This entry determines the strain along [0001] under uniaxial stress at which the mean nearest-neighbour distance of In2AsN (R3m) reaches 2.3297 Å, within 0.0010 Å, using PBEsol calculations in VASP 6.6.1. Of all possible settings, only -2, -1, 0, +1 and +2 % are covered by calculations.

A first calculation at 0 % returns 2.3189 Å. At this point the value is too low. From physics, stretching a crystal usually moves its atoms apart, so +1 % comes next, with a result of 2.3240 Å.

On a straight line through the previous two results the target falls at about +2.1 %. Running at +2 %, the nearest setting, gives 2.3292 Å. The search is complete after three runs, since the result lies within the tolerance.